Search for a target elastic constant C12 among crystals that contain rubidium

The aim is to find, among 9 crystals that contain rubidium, a crystal whose elastic constant C12 equals 34 GPa to within 1 GPa. Candidates are evaluated successively by MACE-MPA-0 calculations with MACE 0.3.16.

Earlier calculations provide the mean nearest-neighbour distance for every candidate, as summarised in the following table.

```
candidate            mean nearest-neighbour distance (Å)
Rb6BiAs (P4/mmm)                                  3.7803
RbLiBi2O6 (R3)                                    2.1862
Rb2PtBr6 (Fm-3m)                                  2.8061
Rb4AuIrC4 (P-3m1)                                 2.1811
Rb6IClO2 (P4/mmm)                                 3.0013
RbAlCuN2 (P-4m2)                                  2.1924
RbNiP3O9 (R3)                                     1.6641
RbK2Cr2AgO8 (P-3m1)                               1.9664
RbAg3O2 (P-3m1)                                   2.3430
```

For crystals that contain rubidium, prior data suggest that the mean nearest-neighbour distance and the elastic constant C12 move in opposite directions: a larger mean nearest-neighbour distance mostly coincides with a lower elastic constant C12. This relation is used to guide the search. The initial candidate, RbAg3O2, returns an elastic constant C12 of 18 GPa. The value lies below the target. The next candidate, RbNiP3O9, has a smaller mean nearest-neighbour distance of 1.6641 Å and gives 33 GPa. With this result, the desired crystal has been found after two runs in total.